Target: volume per atom of InAlN2 (P3m1) equal to 12.94 Å³ (tolerance 0.02 Å³). Varied: biaxial strain in the (0001) plane. Method: PBEsol, VASP 6.6.1. No runs are provided outside the set -1, -0.5, 0, +0.5 and +1 %.

Run 1: 0 %, result 12.90 Å³.
+0.5 % is chosen next. The value so far is too low, and stretching a crystal usually gives it more volume. The run with +0.5 % gives 12.99 Å³.
Between 0 % and +0.5 %, which are neighbours in the set of settings, the result crosses 12.94 Å³ without coming within the tolerance. Closest: 0 %, 12.90 Å³. Estimated position of 12.94 Å³ by linear interpolation: about +0.22 %.